LiAsF6 (R-3): density against strain along [11-20] under uniaxial stress

At which strain along [11-20] under uniaxial stress does the density of LiAsF6 (R-3) reach 3.39 g/cm³, within 0.01 g/cm³? Calculations with PET-OMAD-S in UPET 0.3.1 answer this. We can run at -3, -2, -1 and 0 %. No other settings are possible.

A run at 0 % comes first. It gives 3.31 g/cm³. The current value is too low. The next setting follows from physics, because stretching a crystal usually lowers its density. We choose −2 %. It yields 3.37 g/cm³. By a linear estimate, the target lies at about −2.7 %. The next run is at −3 %, the nearest available setting. It yields 3.40 g/cm³. The tolerance is met, so the search ends. It took three runs in total.